Task: among 15 point defects in crystals that contain carbon, find one with a change in volume per atom of 11.94 %, within 0.60 %. Each candidate is calculated in turn with PBE in ABINIT.

Earlier calculations give the distance to the site's neighbours of each candidate. The table lists them.

<table>
<tr><th>candidate</th><th>crystal structure</th><th>defect</th><th>mean distance to neighbours (Å)</th></tr>
<tr><td>TaNbC2</td><td>P-6m2</td><td>25% O</td><td>2.1849</td></tr>
<tr><td>TiC</td><td>rock salt</td><td>Hf-doped, cell of 32 atoms</td><td>2.2274</td></tr>
<tr><td>WMoC2</td><td>Pmm2</td><td>25% P</td><td>2.3293</td></tr>
<tr><td>Al2CS</td><td>R3m</td><td>P-doped, −3.6% biaxial strain in the (0001) plane, cell of 28 atoms</td><td>2.2732</td></tr>
<tr><td>Si9GeC2</td><td>P3m1</td><td>11.1% As</td><td>2.4122</td></tr>
<tr><td>Ba3C</td><td>P6_3/mcm</td><td>16.7% Zr</td><td>2.0827</td></tr>
<tr><td>C</td><td>I4_1/amd</td><td>6.25% B, −1% biaxial strain in the (001) plane</td><td>1.5704</td></tr>
<tr><td>SiC</td><td>wurtzite</td><td>B-doped, +1.5% biaxial strain in the (0001) plane, cell of 36 atoms</td><td>1.9602</td></tr>
<tr><td>Ti2CN</td><td>R-3m</td><td>25% O</td><td>2.1998</td></tr>
<tr><td>TiSi5C6</td><td>P3m1</td><td>20% P</td><td>1.8719</td></tr>
<tr><td>NbC</td><td>I4/mmm</td><td>25% S, +1.6% biaxial strain in the (001) plane</td><td>2.4907</td></tr>
<tr><td>HfSiC2</td><td>P6_3mc</td><td>25% As, +0.8% biaxial strain in the (0001) plane</td><td>2.4172</td></tr>
<tr><td>SnC</td><td>zinc blende</td><td>25% N</td><td>2.2300</td></tr>
<tr><td>HfTi2CN2</td><td>P3m1</td><td>25% Nb, +1% biaxial strain in the (0001) plane</td><td>2.2260</td></tr>
<tr><td>Si2SnC3</td><td>P3m1</td><td>Al-doped, cell of 24 atoms</td><td>1.9929</td></tr>
</table>

Among point defects in crystals that contain carbon, earlier results link distance to the site's neighbours and change in volume per atom. A larger distance to the site's neighbours mostly means a larger change in volume per atom. We pick candidates on that basis.

1. The calculation for HfTi2CN2 with 25% Nb comes first. It gives a change in volume per atom of 1.11 %.
2. This is too low, so we need a larger distance to the site's neighbours. NbC with 25% S has 2.4907 Å. Its result is 12.62 %.
3. Draw a straight line through the last two results. It meets the target at a distance to the site's neighbours of about 2.4751 Å. So we try HfSiC2 with 25% As, whose distance to the site's neighbours is 2.4172 Å. It gives 11.75 %.

This crystal matches the target. The search ends.